Among 11 crystals of four elements, one is sought whose band gap equals 1.88 eV to within 0.10 eV. Candidates are calculated in turn with TPSS, using VASP 6.6.1. Before these calculations, the structures were relaxed with a different method, LDA.

Each candidate is listed below with its mean atomic mass, a quantity already known:

\begin{tabular}{lr}
\hline
candidate & mean atomic mass (u) \\
\hline
NbW2CN2 (P-6m2) & 83.4 \\
Ba2ScTaO6 (Fm-3m) & 59.7 \\
Tm4CdHgS8 (F-43m) & 88.9 \\
ZrNbSiGe (Pmm2) & 71.2 \\
ZrTiPb2O6 (Pmm2) & 64.9 \\
BaSrTi2O6 (Fm-3m) & 41.7 \\
Sr2LuNbO6 (Amm2) & 53.9 \\
TiSnPb2O6 (Pmm2) & 67.7 \\
ScZnAlO4 (R3m) & 28.8 \\
TiFeIrRe (P4mm) & 120.5 \\
BaCdPF (P4/nmm) & 74.9 \\
\hline
\end{tabular}

Within crystals of four elements, earlier calculations show that a smaller band gap mostly accompanies a higher mean atomic mass. Candidates are chosen with this in mind.

The search begins with ScZnAlO4. Its band gap is calculated to be 3.40 eV. The value lies above the target. The search therefore turns to Sr2LuNbO6, whose mean atomic mass of 53.9 u is higher, and obtains 1.85 eV. The search thus ends with this crystal, whose value matches the target of 1.88 eV within the tolerance.